Using VASP with PBE, we calculate the formation energy of one candidate at a time until one of the 11 crystals that contain ruthenium comes within 0.0300 eV/atom of 0.2643 eV/atom.

The following table gives the mean nearest-neighbour distance for each candidate, as obtained in earlier calculations.

\begin{tabular}{lr}
\hline
candidate & mean nearest-neighbour distance (Å) \\
\hline
FeRu (CsCl type) & 2.559 \\
Al3Ni3Ru2 (Pmm2) & 2.498 \\
Ti3CoRuMo (P4mm) & 2.650 \\
Ru4Si3Ge (R3) & 2.411 \\
TaRuGePbO6 (F-43m) & 2.160 \\
RhRu4 (I4/mmm) & 2.662 \\
PdRu (P4/mmm) & 2.707 \\
ZrRu2Mo (P4/mmm) & 2.726 \\
RuSe2 (rutile) & 2.462 \\
Al6CuRu2 (C2/m) & 2.603 \\
Al4CuRu (P4/nmm) & 2.521 \\
\hline
\end{tabular}

Earlier results for crystals that contain ruthenium suggest a trend: a larger mean nearest-neighbour distance usually comes with a higher formation energy. The choice of candidates follows this trend. We begin with Ru4Si3Ge, which gives −0.5268 eV/atom. Since we are below the target, we move to a larger mean nearest-neighbour distance. The candidate is PdRu (2.707 Å), and it gives 0.2688 eV/atom. This crystal meets the target of 0.2643 eV/atom within the tolerance, so it is the one we were looking for. The search took two runs.